This part of the data set asks at which strain along [010] under uniaxial stress the volume per atom of SiGeO4 (Cmmm) reaches 8.945 Å³, within 0.010 Å³. The answer comes from calculations with PBE in VASP. Within this data set, results can only be looked up at 0, +1, +2 and +3 %.

At 0 %, the first calculation gives 8.867 Å³. Because stretching a crystal usually gives it more volume, a value that is too low tells us which side to search next. The next setting is +2 %, with a result of 9.021 Å³. The last two runs define a straight line that meets the target at about +1.0 %. The nearest setting available is +1 %, where the calculation gives 8.944 Å³. Since this falls within the tolerance, the search is complete.